Calculations with LDA (VWN) in FLEUR MaX-R8.1, done for one candidate at a time, are used to find which of 8 crystals of space group I4/mcm has a minimum direct gap of 0.718 eV, within 0.050 eV. With r2SCAN, the crystal structures had been relaxed prior to the calculations reported here. For each candidate, the table gives the known mean atomic mass.

| candidate | mean atomic mass (u) |
|---|---|
| InAgI2 | 119.12 |
| KInS2 | 54.51 |
| LiInSe2 | 69.93 |
| CsInS2 | 77.96 |
| InTlS2 | 95.83 |
| InTlTe2 | 143.60 |
| RbInS2 | 66.10 |
| InTlSe2 | 119.29 |

For crystals of space group I4/mcm, earlier results point to a trend: a higher mean atomic mass mostly comes with a smaller minimum direct gap. The choice of candidates follows it. A first calculation, for InTlTe2, yields a minimum direct gap of 0.626 eV. For InTlSe2, chosen for its lower mean atomic mass of 119.29 u after a result that was too low, the calculation gives 0.531 eV. Contrary to the rule of thumb, the result for InTlSe2 is further from the target. The mean atomic mass alone does not settle the matter, and the search proceeds. Since the result is too low, the next candidate has a lower mean atomic mass. InAgI2, with 119.12 u, gives 0.728 eV. The target of 0.718 eV is met within the tolerance by this crystal, and no further candidates are needed.